We search 10 crystals of space group R-3m that contain carbon for one with a formation energy of −0.652 eV/atom, within 0.030 eV/atom, and calculate each candidate in turn with r2SCAN+SOC in the unnamed plane-wave code. The following table gives the mean nearest-neighbour distance of the candidates, taken from earlier calculations.

| candidate | mean nearest-neighbour distance (Å) |
|---|---|
| B4C | 1.615 |
| V2AlC | 2.198 |
| ThGa2C | 2.112 |
| YTaC2 | 2.310 |
| ThB2C | 1.780 |
| YHfC2 | 2.382 |
| YNbC2 | 2.319 |
| Nb2AlC | 2.361 |
| Ti2AlC | 2.302 |
| Hf2AlC | 2.444 |

Earlier results for crystals of space group R-3m that contain carbon show that those with a larger mean nearest-neighbour distance mostly have a lower formation energy. We use this to guide the choice.

The first candidate is ThB2C, and its formation energy comes out as −0.617 eV/atom.

Since the value is too high, we try ThGa2C, which has a larger mean nearest-neighbour distance (2.112 Å). It gives 0.029 eV/atom.

The result for ThGa2C runs against the rule of thumb, so other factors besides the mean nearest-neighbour distance play a part. Since the value is too high, we try Hf2AlC, which has a larger mean nearest-neighbour distance (2.444 Å). It gives −0.763 eV/atom.

From the last two points, a straight line gave about 2.397 Å for the mean nearest-neighbour distance at the target. YHfC2, with 2.382 Å, was nearest among those left and gave −0.646 eV/atom.

The search therefore ends with this crystal as the one we are looking for.